### Control of the density of Ni3Pt5Si6Ge2 (Pm) by the strain along [100] under uniaxial stress

Calculations with PBE in VASP are used to find the strain along [100] under uniaxial stress that brings the density of Ni3Pt5Si6Ge2 (Pm) to 10.375 g/cm³, within 0.007 g/cm³. Calculations are available only at the following settings: -2.4, -1.2, 0, +1.2 and +2.4 %.

The search begins at −2.4 %, with a result of 10.517 g/cm³. Because stretching a crystal usually lowers its density and the value so far is too high, −1.2 % is the setting to try next. It gives 10.480 g/cm³.

By a linear estimate, the target lies at about +2.2 %. The next run uses the nearest available setting, +2.4 %, and gives 10.378 g/cm³. The target of 10.375 g/cm³ is thus met within the tolerance, and the search stops here.

The runs described above are listed below in the order in which they were made.

| strain (%) | density (g/cm³) |
|---|---|
| −2.4 | 10.517 |
| −1.2 | 10.480 |
| 2.4 | 10.378 |